For TaRu3 (Cu3Au type), find the strain along [110] under uniaxial stress that gives a volume per atom of 14.391 Å³, to within 0.006 Å³. You compute each setting with PBEsol in VASP 6.6.1. Only the settings 0, +0.5, +1 and +1.5 % are available for runs.

A first calculation at +1 % gives 14.380 Å³.

The current value is too low. From physics we know that stretching a crystal usually gives it more volume, so +1.5 % is the sensible next choice. It yields 14.410 Å³. The target of 14.391 Å³ lies between the results for +1 % and +1.5 %, which are neighbours among the available settings. Neither result falls within the tolerance, so the search ends without a match. The closest is +1 % with 14.380 Å³, and linear interpolation puts the target at about +1.18 %.